# NaCuS (P4/nmm): solving for the biaxial strain in the (001) plane at a given density

Target: a density of 3.93 g/cm³ for NaCuS (P4/nmm), give or take 0.01 g/cm³. The setting to find is the biaxial strain in the (001) plane. Calculations are done with PBEsol in VASP. The available settings are 0, +1, +2 and +3 %. There are no runs at any other setting.

The first run is at 0 % and gives 4.02 g/cm³. We know that stretching a crystal usually lowers its density. With the current value too high, that points to +1 %, and the run there gives 3.98 g/cm³. A straight line through the last two runs reaches the target at about +2.3 %. The nearest available setting is +2 %, which gives 3.93 g/cm³. Inside the tolerance. The search finishes after three runs.